What pressure puts the volume per atom of HfTi2TaSi8 (Pm) at 14.1 Å³? Within 0.1 Å³ is good enough. We try settings one by one with r2SCAN in VASP 6.6.1. The choices are 0, 2, 4, 6 and 8 GPa. Those are the only settings we can run.

The first run is at 0 GPa, and it gives 14.9 Å³. So far the value is too high. We know that pressure lowers the volume per atom. So the next setting is 4 GPa. It gives 14.5 Å³. Put a straight line through those two points. The target sits at roughly 8.0 GPa. We run 8 GPa, the nearest setting, and get 14.1 Å³. That is inside the tolerance. We end the search after three runs.